For W2CO (Cc), the pressure is varied until the volume per atom reaches 10.493 Å³, within 0.010 Å³. Each value comes from r2SCAN in the unnamed plane-wave code. Runs are only possible at the settings 0, 2, 4 and 6 GPa.

The search begins at 6 GPa, with a result of 10.381 Å³. The value so far is too low. Since pressure lowers the volume per atom, the next setting is 4 GPa, which gives 10.447 Å³. A linear estimate from the last two points puts the target near 2.6 GPa. We run at 2 GPa, the closest setting, and get 10.520 Å³. The search ends without a match. The target of 10.493 Å³ falls between the results of the neighbouring settings 2 GPa and 4 GPa, and both miss it by more than the tolerance. 2 GPa comes closest, at 10.520 Å³. Linear interpolation puts the target near 2.7 GPa.